Which of 12 tin vacancies has a defect formation energy of 5.69 eV, within 0.10 eV? To answer this, we calculate the defect formation energy with r2SCAN+D3(BJ) in VASP 6.6.1, one candidate at a time.

Earlier calculations already give the maximum shift of a host atom of each candidate, as listed in the table below.

| candidate | crystal structure | defect | max. shift of a host atom (Å) |
|---|---|---|---|
| Sn4SeS7 | Pm | Sn vacancy (site 3 of 4), cell of 23 atoms | 1.304 |
| TaSnS4 | P-3m1 | Sn vacancy, cell of 23 atoms | 0.021 |
| Sn2TeSeS2 | P3m1 | Sn vacancy (next to 3 S and 3 Se), cell of 23 atoms | 1.720 |
| SnSeS | P6_3mc | Sn vacancy, cell of 23 atoms | 1.083 |
| TiSn2Se6 | C2/m | Sn vacancy, cell of 26 atoms | 1.228 |
| GeSnSe3S | P3m1 | Sn vacancy, cell of 23 atoms | 1.038 |
| Sn4Se7S | Pm | Sn vacancy (site 1 of 4), cell of 23 atoms | 2.130 |
| SnS2 | CdI2 type | Sn vacancy, cell of 26 atoms | 0.074 |
| ZrSnSe4 | P-3m1 | Sn vacancy, cell of 23 atoms | 0.957 |
| PtSnS4 | P-3m1 | Sn vacancy, cell of 23 atoms | 1.014 |
| Pt2SnSe6 | P-3m1 | Sn vacancy, cell of 35 atoms | 0.258 |
| HfSnSe4 | P-3m1 | Sn vacancy, cell of 23 atoms | 0.958 |

In earlier results for tin vacancies, the maximum shift of a host atom and the defect formation energy have mostly moved in opposite directions, so that a larger maximum shift of a host atom usually means a lower defect formation energy. We follow this pattern when choosing the next candidate.

The search starts with the Sn vacancy in GeSnSe3S, which gives 3.03 eV. Below the target: a smaller maximum shift of a host atom is needed, and the Sn vacancy in TaSnS4, at 0.021 Å, gives 5.72 eV. This crystal therefore meets the target, and the search stops after two runs.